**Target density of states near the Fermi level within crystals of space group Cm**

This search goes through 9 crystals of space group Cm, one at a time, until one shows a density of states near the Fermi level of 0.21 states/eV per atom within 0.01 states/eV per atom. Method: optB86b-vdW in VASP. Relaxation was done separately, with PBE+D3(BJ), ahead of these calculations.

The table gives the mean atomic mass of each candidate, known in advance.

```
candidate   mean atomic mass (u)
NbWMoS6                    62.78
NbWSe2S2                   83.13
Pt3Se5S                   112.46
VWS4                       60.50
ReMoTe2S2                 100.25
ReMoS4                     68.40
TiPtTeSe3                 101.24
WSnS4                      71.80
TaSn2Se3S3                 83.50
```

Guide for the choice: in earlier results for crystals of space group Cm, mean atomic mass and density of states near the Fermi level mostly move in opposite directions, a higher mean atomic mass with a lower density of states near the Fermi level. Starting with ReMoTe2S2: 0.42 states/eV per atom. That is too high, so the next candidate should have a higher mean atomic mass: Pt3Se5S, with 112.46 u, which gives 0.20 states/eV per atom. Pt3Se5S meets the target with 0.20 states/eV per atom, after two runs.